**Choice of biaxial strain in the (10-10) plane for a set density of YCuTe2 (P3m1)**

Which biaxial strain in the (10-10) plane gives YCuTe2 (P3m1) a density of 6.360 g/cm³? The tolerance is 0.010 g/cm³. Runs with PBEsol in GPAW settle this. Each run must use one of the settings -1.2, 0, +1.2 and +2.4 %.

Starting at 0 % gives a value of 6.273 g/cm³. The value so far is too low. It is known that stretching a crystal usually lowers its density. The next setting is chosen on the side this points to. That setting is -1.2 %. It gives 6.361 g/cm³. The result matches the target of 6.360 g/cm³ within the tolerance. The search stops after two runs. By interpolation, the value of 6.360 g/cm³ lies at about -1.19 %.